The share of S replaced by Te at which the mean nearest-neighbour distance of Li2S (antifluorite) reaches 2.4794 Å, within 0.0200 Å, is determined from PET-OMat-S calculations performed with UPET 0.3.1. No settings other than 0, 25, 75 and 100 % were available for the calculations.

An initial run at 100 % yields 2.8194 Å.

The value from the first run at an extreme setting was found to be too high, which left settings on one side only. 75 % was taken next and gave 2.6423 Å.

Proceeding further in the same direction, a calculation at 25 % is performed and gives 2.5376 Å.

The direction is confirmed but the distance is too short, so the next run is placed at 0 %. It results in 2.4670 Å.

The result falls within the tolerance, and the search was terminated at this point.